# Screening of crystals of four elements for a target elastic constant C44

The 11 candidates are crystals of four elements, and the aim is an elastic constant C44 of 25.6 GPa within 6.0 GPa. Calculations use PBEsol in VASP 6.6.1, one candidate per run.

Earlier calculations give the following values of mean nearest-neighbour distance for the candidates.

```json
[
  {"candidate": "Ga3CuP2Se2 (P-4m2)", "mean nearest-neighbour distance (Å)": 2.36},
  {"candidate": "GePbTeSe (R3m)", "mean nearest-neighbour distance (Å)": 2.91},
  {"candidate": "CsSnI2Br (P4/mmm)", "mean nearest-neighbour distance (Å)": 3.23},
  {"candidate": "TiTaMoP3 (P3m1)", "mean nearest-neighbour distance (Å)": 2.47},
  {"candidate": "Al2InAs2P (I-4m2)", "mean nearest-neighbour distance (Å)": 2.46},
  {"candidate": "InCuAgPd (F-43m)", "mean nearest-neighbour distance (Å)": 2.73},
  {"candidate": "CdSn2Te2Se (P3m1)", "mean nearest-neighbour distance (Å)": 3.00},
  {"candidate": "AlCoNiRu (F-43m)", "mean nearest-neighbour distance (Å)": 2.49},
  {"candidate": "SrCaPI (P4/mmm)", "mean nearest-neighbour distance (Å)": 3.06},
  {"candidate": "Al2NiAgRu (I4mm)", "mean nearest-neighbour distance (Å)": 2.54},
  {"candidate": "Al3NiIrRu (P4mm)", "mean nearest-neighbour distance (Å)": 2.53}
]
```

Previous results for crystals of four elements indicate that a larger mean nearest-neighbour distance mostly comes with a lower elastic constant C44. Candidates were chosen with this in mind.

1. First candidate: Al3NiIrRu. Result: 126.3 GPa.
2. Above target, so the next candidate has a larger mean nearest-neighbour distance: CdSn2Te2Se at 3.00 Å, giving 26.0 GPa.

With this, a crystal matching the target of 25.6 GPa is identified. The search ends here.